We want the biaxial strain in the (001) plane that brings the band gap of CaLi2GeO4 (I-42m) to 5.6 eV, with a tolerance of 0.1 eV. To find it, we run calculations with HSEsol in VASP 6.6.1 at several settings. The structures used here were relaxed beforehand with PBEsol. Keep in mind that results can be obtained for 0, +1.5, +3 and +4.5 % only, so those are the settings we can check.

Our first try is at 0 %, and it comes out at 6.0 eV. We began at one end of the range and got a value above the target. The search can only continue in one direction now. Trying +1.5 % gives 5.9 eV. We moved in the right direction, just not far enough. The next run, at +3 %, gives 5.8 eV. The last step went the right way but not far enough, so we go further to +4.5 %. This gives 5.6 eV. This is within the tolerance, so the search ends here.